We seek the pressure at which NaYS2 (R-3m) has a lattice parameter a of 3.90 Å, to within 0.01 Å. The answer comes from PBEsol calculations run in Quantum ESPRESSO 7.5. No settings other than 0, 0.5, 1 and 2 GPa can be run.

The initial run is made at 0 GPa and gives 3.94 Å. Because pressure usually shortens the lattice parameters, the search can respond to a value that is too high in a definite way. It continues with 0.5 GPa. That run gives 3.93 Å. A straight line through the last two runs reaches the target at about 2.00 GPa. The nearest available setting is 2 GPa, which gives 3.90 Å. The target of 3.90 Å is thus met within the tolerance. The search ends after three runs.